The aim of this numerical experiment is to find the share of In replaced by Al at which the lattice parameter c of GaIn3Te4 (I-42m) reaches 6.778 Å, within 0.040 Å, using AM05 calculations in SIESTA. The setup permits computations at 0, 33.3, 66.7 and 100 %, and no further settings are included in the series.

At 100 %, the starting point of the search, the result is 6.581 Å. With the first run placed at the outermost setting and its result below the target, every remaining candidate lies on one side. The next step is 33.3 %, and it gives 6.870 Å. The linear estimate from the last two runs places the target at roughly 55 %, so the next run is made at 66.7 %, the nearest setting available. It gives 6.652 Å. The search ends without a setting that satisfies the tolerance. Settings 33.3 % and 66.7 % are neighbours and their results enclose the target of 6.778 Å, yet both miss it by more than allowed. Interpolating linearly between them places the target near 47 %, while the closest actual result, 6.870 Å, belongs to 33.3 %.